Matching a target volume per atom among crystals that contain tin

Target: a volume per atom of 28.401 Å³, within 0.300 Å³. Candidates: 12 crystals that contain tin. Method: rVV10 in the unnamed code, one calculation per candidate. The mean atomic mass of each candidate is already known and is listed below.

```json
[
  {"candidate": "Pt3SnS8", "structure": "P-3m1", "mean atomic mass (u)": 80.0},
  {"candidate": "GeSnSe2S2", "structure": "P3m1", "mean atomic mass (u)": 68.9},
  {"candidate": "GeSn3C2", "structure": "P3m1", "mean atomic mass (u)": 75.5},
  {"candidate": "YSnPBr", "structure": "R3m", "mean atomic mass (u)": 79.6},
  {"candidate": "GeSnBi2Sb2S8", "structure": "R3m", "mean atomic mass (u)": 79.2},
  {"candidate": "SnSeS", "structure": "Cm", "mean atomic mass (u)": 76.6},
  {"candidate": "MgZn2Sn3O6", "structure": "P3m1", "mean atomic mass (u)": 50.6},
  {"candidate": "WSnTeS3", "structure": "P2_1/m", "mean atomic mass (u)": 87.7},
  {"candidate": "Ge7SnSe8", "structure": "Cm", "mean atomic mass (u)": 78.7},
  {"candidate": "MgCd3Sn2Se6", "structure": "P4mm", "mean atomic mass (u)": 89.4},
  {"candidate": "TaSnTe4", "structure": "P2/m", "mean atomic mass (u)": 135.0},
  {"candidate": "PtSnSe2S2", "structure": "P3m1", "mean atomic mass (u)": 89.3}
]
```

In earlier results for crystals that contain tin, a larger volume per atom mostly came with a higher mean atomic mass, so the mean atomic mass serves as a guide. Candidate one is WSnTeS3, and it gives 24.288 Å³. The result is below the target. Moving to a higher mean atomic mass, we try MgCd3Sn2Se6 (89.4 u), which gives 28.602 Å³. This is the crystal we were looking for, found after two runs.